**Tuning the minimum direct gap of W2Se3S (single layer) by changing the biaxial strain in its plane**

Suppose we need the minimum direct gap of W2Se3S (single layer) to be 1.44 eV, to within 0.03 eV. At which biaxial strain in its plane does that happen? Calculations with GFN1-xTB in tblite can tell us. In this tutorial, the only settings we can run are 0, +1.2, +2.4 and +4.8 %.

Starting at 0 %, the result is 2.08 eV. The first run already used a setting at the end of the range, and its value came out too high. That leaves only the settings on one side of it, so the next run uses +1.2 %. It gives 1.89 eV. From the last two runs, a linear estimate puts the target at roughly +4.0 %. We take +4.8 %, the nearest available setting, and obtain 1.43 eV. We are now within the tolerance, which ends the search after three runs.

Here is a summary of all the runs, arranged in the order in which they were performed.

| strain (%) | minimum direct gap (eV) |
|---|---|
| 0 | 2.08 |
| 1.2 | 1.89 |
| 4.8 | 1.43 |